The aim is to determine the pressure at which the density of MgO (rock salt) reaches 3.82 g/cm³ to within 0.02 g/cm³. The question is addressed through calculations with LDA in the unnamed plane-wave code. Runs were possible at -1, 0, 0.9, 2.1, 4.5, 9, 15, 22.5 and 30 GPa only, and the discussion below is confined to these settings.

At 0 GPa, the initial calculation yields a value of 3.72 g/cm³.

At 0.9 GPa, the calculation gives 3.74 g/cm³. This setting was selected because the preceding value was too low and because pressure raises the density.

From the last two runs, a linear estimate gives about 4.50 GPa. Of the available settings, 4.5 GPa lies closest, and it yields 3.81 g/cm³.

The deviation from the target is within the tolerance. The search is accordingly complete after three runs.